The task is to find the biaxial strain in the (0001) plane at which the strain normal to the plane of Si3Ge (P3m1) reaches 2.2 %, within 0.2 %. This is determined by calculations with CHGNet 0.3.0 in the chgnet package. Permitted settings for the runs: -2.4, -1.2, +1.2 and +2.4 %.

The first run, at -1.2 %, gives 0.9 %. The last value is too low. Because a crystal that is stretched in a plane usually gets thinner across it, the search moves to -2.4 %. The result there is 2.2 %. This is within the tolerance, and the search ends.